The question addressed here is what biaxial strain in the (0001) plane gives MgZnO2 (R-3m) a minimum direct gap of 2.67 eV, to within 0.01 eV. Each step is a calculation with WC, carried out in FLEUR. All structures were relaxed with PBE in an earlier step, and were not relaxed again for these calculations. The available settings are limited to -2, -1, 0, +1 and +2 %.

At -1 %, the starting point, the result is 2.73 eV. Being too high, the first result leaves the direction open. A second run at +1 % returns 2.61 eV. A straight line through the last two runs reaches the target at about 0.0 %. The nearest available setting is 0 %, which gives 2.67 eV. This meets the target within the tolerance, and the search finished after three runs.